**Finding the biaxial strain in the (0001) plane that sets the band gap of ZnTe (wurtzite)**

The target is a band gap of 2.997 eV for ZnTe (wurtzite), with a tolerance of 0.007 eV. The biaxial strain in the (0001) plane is varied, and each setting is calculated with PBE0@PBE in GPAW. The crystal structures were relaxed beforehand with another method, PBEsol. Only the values -1.5, 0, +1.5 and +3 % can be sampled in the calculations.

A first run at 0 % yields 2.975 eV. The result is below the target. A single run cannot show the direction, so the next run is at +1.5 %. It gives 2.867 eV.

The step was in the wrong direction. Going the other way, to -1.5 %, gives 2.993 eV. This is within the tolerance of the target. The search ends here.